Target: a density of 6.803 g/cm³, within 0.200 g/cm³, among 12 crystals of space group R-3m. Each candidate is calculated in turn with rev-vdW-DF2 in VASP. Listed below is the mean atomic mass of each candidate, known in advance.

| candidate | mean atomic mass (u) |
|---|---|
| Li2Mn3F8 | 25.4 |
| GeBi2P2I2 | 115.2 |
| MgHgO2 | 64.2 |
| TiS2 | 37.3 |
| GeBi2As2I2 | 127.7 |
| HfS2 | 80.9 |
| CoCl2 | 43.3 |
| SnS2 | 60.9 |
| Ga2TeSe2 | 85.0 |
| ZrS2 | 51.8 |
| Sc2GeTe | 72.5 |
| MgCN2 | 16.1 |

As earlier results for crystals of space group R-3m show, a higher mean atomic mass usually means a higher density. Candidates are chosen with this in mind.

Starting with HfS2 gives a density of 5.959 g/cm³. Too low. Moving to a higher mean atomic mass, the next candidate is Ga2TeSe2 (85.0 u), which gives 5.935 g/cm³. The result for Ga2TeSe2 moved away from the target, against the rule of thumb, so mean atomic mass is not all that counts. The search continues. With the result too low, the search moves to GeBi2P2I2, whose mean atomic mass is 115.2 u, a higher value. It yields 6.688 g/cm³. Target of 6.803 g/cm³ met. This crystal is the one the search was after.